# Setting the strain along [001] under uniaxial stress to reach a chosen density of states near the Fermi level in PdIr2 (I4/mmm)

This section looks at the density of states near the Fermi level of PdIr2 (I4/mmm). We look for the strain along [001] under uniaxial stress where it equals 1.14 states/eV per atom, within 0.01 states/eV per atom. All runs use SCAN in VASP. The crystal structures were relaxed with PBE before these calculations. The runs are limited to -3, -2, -1 and 0 %.

The first result, at 0 %, is 1.20 states/eV per atom. The search started at one end of the range, and the result was too high. That leaves only the settings on one side. I chose -2 % for the next run. The result was 1.14 states/eV per atom. That is close enough to the target of 1.14 states/eV per atom. The search stops here.